This work finds, by PBE calculations with SIESTA, the thickness of a film with (10-10) faces for which the electron affinity of InP (wurtzite) equals 4.09 eV to within 0.04 eV. Within this study, simulations are restricted to 3.6, 7.3, 10.9 and 14.5 Å.

Initially, at 7.3 Å, the value is 3.83 eV. The value falls short of the target. Since a single run gives no direction, we try 3.6 Å next, obtaining 3.34 eV. The last step went the wrong way, so 10.9 Å, on the other side, is next. It gives 3.99 eV. Moving further in the same direction, we run at 14.5 Å and obtain 4.11 eV. Agreement with the target of 4.09 eV is within the tolerance, which concludes the search after four runs.